A band gap of 3.496 eV, with a tolerance of 0.200 eV, is to be found among 9 crystals of space group P3. Each candidate is calculated separately with PBEsol in Quantum ESPRESSO 7.5. The mean atomic mass is already known for every candidate and is listed below.

| candidate | mean atomic mass (u) |
|---|---|
| Si3Ge3N8 | 29.59 |
| Ta2RuN3 | 84.17 |
| LaYBr3Cl3 | 71.73 |
| CsRbNa2Be2F8 | 31.03 |
| BaLi2MgAsPO8 | 29.24 |
| Ti2GeSnO8 | 34.59 |
| CaLi2MgAsPO8 | 22.30 |
| Ta4NbVN6 | 79.31 |
| SrLi2MgAsPO8 | 25.69 |

Since earlier results for crystals of space group P3 show that a smaller band gap is mostly found together with a higher mean atomic mass, the candidates were chosen accordingly.

BaLi2MgAsPO8 was calculated first and gives 4.410 eV. This is too high, so a crystal with a higher mean atomic mass is taken next: Ti2GeSnO8, with a mean atomic mass of 34.59 u. It gives 3.657 eV. The search therefore stops here, since this is the crystal that was sought.